### Tuning the density of Sc (fcc) by share of Sc replaced by Li

The density of Sc (fcc) is to reach 2.0 g/cm³, within 0.1 g/cm³, by a suitable choice of share of Sc replaced by Li. Calculations with PET-OMat-S in UPET find it. The search is restricted to 0, 25, 50, 75 and 100 %, since no other settings can be run.

Run 1, at 25 %, gives 2.5 g/cm³. Too high. A single run does not tell the direction, so we try 0 % as well and get 3.0 g/cm³. By a straight line through the last two runs, the target lies at about 50 %. Running 50 %, the closest available, yields 2.0 g/cm³. Answer: 50 %, which gives 2.0 g/cm³. Three runs were needed in all.